Finding the share of Mo replaced by Nb that gives Mo (bcc) the shear modulus we want

The question here is at which share of Mo replaced by Nb the shear modulus of Mo (bcc) reaches 39 GPa, within 4 GPa. We'll answer it with PET-OMAD-S calculations in UPET. We can only run it at 0, 25, 50, 75 and 100 %, so those are the settings to pick from.

First try: 50 %, which gives 57 GPa. That's too high, and from one run we can't tell which way to go, so we try 25 %. It gives 82 GPa. If you draw a straight line through the last two points, it reaches the target near 68 %. So we go to 75 %, the closest available, and get 37 GPa. That lands inside the tolerance around the target of 39 GPa, so we stop.

For reference, this is the full list of runs, kept in the order we ran them.

| share replaced (%) | shear modulus (GPa) |
|---|---|
| 50 | 57 |
| 25 | 82 |
| 75 | 37 |